We want a crystal with a maximum zone-centre phonon frequency without LO shift of 200.0 cm⁻¹, give or take 20.0 cm⁻¹, from a set of 12 crystals that contain zirconium. Each candidate gets its own MACE-MPA-0 calculation in MACE.

Earlier calculations give the volume per atom for each candidate:

| candidate | structure | volume per atom (Å³) |
|---|---|---|
| ZrTi2MoSi4 | C2/m | 16.0 |
| Sr2ZrSnO6 | Fm-3m | 14.3 |
| BaZr2SnO6 | Pmm2 | 15.4 |
| ZrTiN2O | Cc | 12.0 |
| ZrZn4Bi2P2 | P4/mmm | 23.3 |
| ZrMo2N3 | C2/m | 11.2 |
| ZrNbSiC | R3m | 15.3 |
| ZrSe2 | P4_2/nmc | 24.3 |
| ZrTiS2O2 | Cmmm | 16.0 |
| ZrAu4S4 | I-42m | 23.1 |
| Zr2Ta3C2N3 | I4mm | 11.5 |
| Zr2FePt3 | R-3m | 17.1 |

The choice is guided by earlier results for crystals that contain zirconium. There, crystals with a larger volume per atom mostly had a lower maximum zone-centre phonon frequency without LO shift.

First up is Zr2Ta3C2N3, with a maximum zone-centre phonon frequency without LO shift of 544.5 cm⁻¹. The result is too high. We move to Zr2FePt3, whose volume per atom is larger at 17.1 Å³, and get 276.8 cm⁻¹. That is above the target. A crystal with a larger volume per atom should help, so ZrAu4S4 (23.1 Å³) is next, giving 288.0 cm⁻¹. With ZrAu4S4 the result moved further from the target, so the volume per atom is only a rough guide. We continue. Since the result is too high, we turn to ZrSe2, which has a larger volume per atom (24.3 Å³). It gives 200.0 cm⁻¹. This is the crystal we were looking for, so the search stops here.